Which of the crystals that contain niobium has the wanted longitudinal speed of sound

The task is to find a crystal with a longitudinal speed of sound of 6.8 km/s, within 0.1 km/s, among 13 crystals that contain niobium. Each candidate is calculated separately with SevenNet-l3i5 in SevenNet 0.13.0. For each candidate, the volume per atom is already known from previous calculations. The table below shows these values.

| candidate | volume per atom (Å³) |
|---|---|
| Ti4NbN5 (C2/m) | 9.9 |
| NbWSi2Ge2 (C2/m) | 15.0 |
| K2TaNbS6 (P4/mmm) | 23.1 |
| Hf3NbO8 (C222) | 14.1 |
| Li2NbVO6 (P4/m) | 10.9 |
| TiTaNbC3 (I4mm) | 11.0 |
| NaNb2CuO6 (R3) | 12.0 |
| Nb5MoC3N3 (P3m1) | 11.0 |
| LuNbSiGeO8 (I-4m2) | 11.6 |
| Nb6InSn (Pm-3) | 19.0 |
| HfNbC2 (P-6m2) | 11.9 |
| NbWSiC (R3m) | 13.6 |
| NbCoSi (half-Heusler) | 15.1 |

Among crystals that contain niobium, a larger volume per atom has in earlier results mostly gone together with a lower longitudinal speed of sound. The search draws on this tendency. We begin with NbCoSi, which gives 5.9 km/s. The next candidate, NaNb2CuO6, has a smaller volume per atom of 12.0 Å³, since the last result was too low. It gives 5.9 km/s. The result falls short of the target. We therefore turn to Ti4NbN5, whose volume per atom of 9.9 Å³ is smaller. Its value is 9.0 km/s. Through the two latest results we draw a straight line, which meets the target near a volume per atom of 11.4 Å³. We take LuNbSiGeO8, with 11.6 Å³, and obtain 7.3 km/s. A straight line through the last two results puts the target at a volume per atom of about 12.1 Å³. Among the remaining candidates, HfNbC2 comes nearest with 11.9 Å³, and it gives 6.8 km/s. This value is close enough to the target of 6.8 km/s. The search among the crystals ends here.